## Search among crystals that contain copper for a target elastic constant C11

The task is to find, among 12 crystals that contain copper, one with an elastic constant C11 of 150.34 GPa within 5.00 GPa. The elastic constant C11 is calculated with EAM in LAMMPS 22 Jul 2025, candidate by candidate. The table lists the mean nearest-neighbour distance of each candidate as obtained in earlier calculations.

| candidate | structure | mean nearest-neighbour distance (Å) |
|---|---|---|
| Co9Cu5 | P3m1 | 2.51 |
| Fe2NiCu | P3m1 | 2.53 |
| ZrCu | CsCl type | 2.76 |
| ZrTiCu2 | P4mm | 2.69 |
| Al4CuPt3 | R3 | 2.56 |
| Ti2AlCu | P3m1 | 2.76 |
| Ti2CuAg | P3m1 | 2.77 |
| CoCu6Ag | P4/mmm | 2.56 |
| Co2NiCu | I4/mmm | 2.51 |
| AlCu2Pt | P-3m1 | 2.62 |
| Co2Cu | I4/mmm | 2.50 |
| TiCu2Ag | Heusler | 2.69 |

Among crystals that contain copper, a larger mean nearest-neighbour distance has mostly gone with a lower elastic constant C11 in earlier results, and the choice follows this.

1. ZrTiCu2 comes first and gives 201.50 GPa.
2. This is too high, so next is a crystal with a larger mean nearest-neighbour distance: Ti2CuAg, with 2.77 Å. It gives 148.12 GPa.

This crystal is therefore the one looked for. Search complete after two runs.